## Search for the biaxial strain in the (0001) plane that gives Al3GaO6 (R3) the wanted volume per atom

Calculations with CHGNet 0.3.0 (the chgnet package) were used to establish which biaxial strain in the (0001) plane brings the volume per atom of Al3GaO6 (R3) to 9.189 Å³, with a tolerance of 0.020 Å³. Runs are restricted to 0, +0.8, +1.6 and +2.4 %.

Starting at +2.4 %, the calculation yields 9.324 Å³. The value obtained so far is too high. Since stretching a crystal usually gives it more volume, the next run uses +1.6 %, which gives 9.225 Å³. A further step in the same direction, to 0 %, gives 9.035 Å³. As 0 % and +1.6 % give results on either side of the target, the search continues at +0.8 %, which lies between them. The value there is 9.130 Å³. Although 9.189 Å³ falls between the results for the neighbouring settings +0.8 % and +1.6 %, neither comes within the tolerance. Of the two, +1.6 % is closer, giving 9.225 Å³. Interpolating linearly between them places the target at about +1.30 %.